At what pressure does the mean nearest-neighbour distance of BeAl (WC type) come to 2.4979 Å, within 0.0040 Å? To answer this, we carried out PBE calculations with Quantum ESPRESSO. Only the settings 0, 2, 4, 6 and 8 GPa are accessible in these calculations.

At 0 GPa, the first calculation yields 2.5537 Å. Our value is too high. We know that pressure usually brings the atoms closer together, so the next setting to try is 4 GPa, and it yields 2.5180 Å. The linear estimate based on the last two runs is about 6.3 GPa. At 6 GPa, the nearest setting available, the result is 2.4968 Å. That result lies within the tolerance, so the search stops after three runs.